CdTe (zinc blende): finding the share of Cd replaced by Zn that gives the wanted Young's modulus

We want the Young's modulus of CdTe (zinc blende) to be 53 GPa, give or take 1 GPa. The setting we change is the share of Cd replaced by Zn. Each run is a PBEsol calculation in VASP. The calculations can be done at 0, 25, 50, 75 and 100 %. No other settings are available.

We start at 0 %. The result is 37 GPa. Since the first setting was at the end of the list and gave a value that is too low, the remaining settings all lie on one side. We take 25 %. The result is 43 GPa. Draw a straight line through the last two results. It hits the target near 67 %. We run at 75 %, the closest setting we have, and get 53 GPa. That falls within the tolerance. We are done after three runs.